Search over share of Ca replaced by Sn for a wanted density in Ca2Ta2O7 (Fd-3m)

Search over share of Ca replaced by Sn for Ca2Ta2O7 (Fd-3m), target density 6.89 g/cm³ within 0.07 g/cm³, using PBEsol in CP2K. The settings are limited to 0, 25, 50, 75 and 100 %.

Start at 0 %, giving 6.55 g/cm³. Too low at the first run, which used the outermost setting. The next run therefore uses 25 % and gives 6.90 g/cm³.

The target of 6.89 g/cm³ is met within tolerance, so the search stops here. For exactly 6.89 g/cm³, interpolation between runs gives about 24.3 %.